Locating the biaxial strain in the (001) plane that yields a desired maximum atomic spin moment for MnFe2Ni3 (P2/m)

The aim is a maximum atomic spin moment of 3.30 μB (tolerance 0.01 μB) for MnFe2Ni3 (P2/m), to be reached by varying the biaxial strain in the (001) plane. Calculations use PBE in VASP. The accessible settings are restricted to 0, +1, +2 and +3 %.

A first calculation at +2 % returns 3.33 μB. The value is too high. To learn which way to move, a second run at +1 % is made, giving 3.30 μB. This lies within the tolerance, and the search ends after two runs.